Locating a required band gap among crystals of space group P1

With PBEsol in VASP 6.6.1, 12 crystals of space group P1 are calculated one at a time until a band gap within 0.1 eV of 2.6 eV is found. The candidates with their known mean atomic mass are as follows.

| candidate | mean atomic mass (u) |
|---|---|
| Be2SiSnSb3As | 75.6 |
| YSc2InN4 | 43.7 |
| TiSi2GeN4O2 | 26.5 |
| YSc2AlN4 | 32.7 |
| SiGe2PbN4O2 | 46.9 |
| YSc2GaN4 | 38.1 |
| Li2AlGaTeSe3 | 59.4 |
| GeCO4 | 24.8 |
| BaPb2As2O8 | 63.8 |
| Zn2SnPbSb2As2 | 106.3 |
| Zn3Al6In | 47.3 |
| Mg4ZrSi2SnN8 | 29.7 |

For crystals of space group P1, previous results show that the band gap is mostly smaller where the mean atomic mass is higher. The next candidate is chosen with this in mind.

Candidate 1: YSc2AlN4. Result: 0.5 eV.

Below target. Next: GeCO4, lower mean atomic mass (24.8 u). Result: 4.1 eV.

On a linear estimate the target corresponds to a mean atomic mass of about 28.1 u. Among those left, Mg4ZrSi2SnN8 lies closest with 29.7 u. Its result is 2.5 eV.

The crystal sought has thus been found, and the search is complete.